Calculations with GFN1-xTB in tblite 0.8.0 are used to locate the biaxial strain in the (001) plane at which WMoSe4 (Pmma) has a density of 8.61 g/cm³, within 0.01 g/cm³. Calculations are available only at -0.5, 0, +0.5 and +1 %.

The first run, at 0 %, gives 8.53 g/cm³. It is known that stretching a crystal usually lowers its density. Given a result that is too low, the search continued with -0.5 %, which gave 8.60 g/cm³. The value falls within the tolerance, which ends the search after two runs.